**Biaxial strain in the (001) plane as a means of setting the in-plane stress of Si3GeC4 (Cm)**

For Si3GeC4 (Cm), the biaxial strain in the (001) plane is sought that yields an in-plane stress of 3.56 GPa, with a tolerance of 0.70 GPa. Answers are obtained from PET-MAD-S 1.6 calculations carried out with UPET. Runs could be performed exclusively at -2, -1, +1 and +2 %, and no intermediate settings were considered.

At +2 %, the first result is 6.17 GPa. The value obtained so far is too high. Since more stretching needs more tensile stress, the next run used +1 %, which gave 3.13 GPa. This falls within the tolerance, and the search is accordingly concluded. Between the runs, a value of exactly 3.56 GPa is expected near +1.14 %.